Finding the right pressure for a chosen mean nearest-neighbour distance in LaTaSi2O8 (I-4m2)

The question here is which pressure brings the mean nearest-neighbour distance of LaTaSi2O8 (I-4m2) to 1.725 Å, within 0.001 Å. We answer it with PBEsol calculations in the unnamed code. The choice is limited to the settings that can actually be calculated, namely 0, 2.5, 5 and 7.5 GPa.

A first calculation at 5 GPa yields 1.731 Å. With the current value too high, we can use a simple physical fact. Pressure usually brings the atoms closer together. Following this, the search moves to 7.5 GPa and obtains 1.725 Å. That is within the tolerance, so the search ends here after two runs.